The aim is to find the strain along [100] under uniaxial stress at which the uniaxial stress of FeNi (P4/mmm) reaches 6.84 GPa, within 0.80 GPa. Calculations with MACE-MPA-0 in MACE 0.3.16 are used to answer this. Runs can be carried out at -3, -1.5, +1.5 and +3 %, and at no other settings.

For the first run, at -3 %, the value obtained is -8.91 GPa. As the result is too low and more stretching needs more tensile stress, the search moves to +1.5 %. That run gives 3.51 GPa.

A straight line through the last two runs reaches the target at about +2.7 %. The nearest available setting is +3 %, which gives 6.33 GPa. With this value inside the tolerance, no further runs are needed.